Which share of In replaced by Pd brings the density of In2Au (antifluorite) to 11.1 g/cm³ within 0.1 g/cm³? Runs with r2SCAN in the unnamed code answer this. The available settings are 0, 12.5, 50, 87.5 and 100 %. No other settings can be run.

At 87.5 %, the first run gives 11.8 g/cm³. Above target. With only one run the direction is unclear, so we test 100 %, which gives 11.9 g/cm³. Going this way does not help. At 50 %, on the other side, the result is 11.1 g/cm³. The value is close enough. The search ends after three runs.